Search over pressure for the lattice parameter c of WMo2C3 (P-6m2)

The aim is the pressure at which WMo2C3 (P-6m2) has a lattice parameter c of 8.4306 Å, within 0.0040 Å. Runs with PET-OMAD-S in UPET 0.3.1 are used to find it. The available settings are limited to 0, 3, 6 and 9 GPa.

Starting at 0 GPa gives a value of 8.4415 Å. It is known that pressure usually shortens the lattice parameters. The value so far being too high, 3 GPa was chosen next and gave 8.4230 Å. Settings 0 GPa and 3 GPa are next to each other and their results enclose the target of 8.4306 Å. Neither is close enough. The closer of the two is 3 GPa, at 8.4230 Å. On a straight line between them, the target lies near 1.8 GPa.